Finding the biaxial strain in the (001) plane that gives MnFeCo2 (Imm2) a target density

The question here is at which biaxial strain in the (001) plane the density of MnFeCo2 (Imm2) reaches 8.51 g/cm³, within 0.02 g/cm³. We answer it with MEAM calculations in LAMMPS 22 Jul 2025. Calculations are possible at -2.4, -1.2, 0, +1.2 and +2.4 %, and at no other settings.

Running at +1.2 % first, we obtain 8.16 g/cm³. The result so far is too low. Since stretching a crystal usually lowers its density, the next run moves to 0 %, which gives 8.28 g/cm³.

The last two results, joined by a straight line, point to about -2.3 %. Running at the nearest available setting, -2.4 %, gives 8.51 g/cm³. This is within the tolerance of the target, so the search stops here.